The search determines the pressure at which the density of LiInO (P4/mmm) reaches 6.28 g/cm³ to within 0.03 g/cm³, using LDA calculations in SIESTA 5.4.2. The runs are restricted to 0, 2.5, 5, 7.5 and 10 GPa.

The search starts at 10 GPa, with 6.56 g/cm³. It is known that pressure raises the density. As the value obtained so far is too high, 7.5 GPa is chosen next and yields 6.43 g/cm³. A straight line through the last two runs reaches the target at about 4.6 GPa, and the nearest available setting, 5 GPa, gives 6.28 g/cm³. The target of 6.28 g/cm³ is thus met within the tolerance.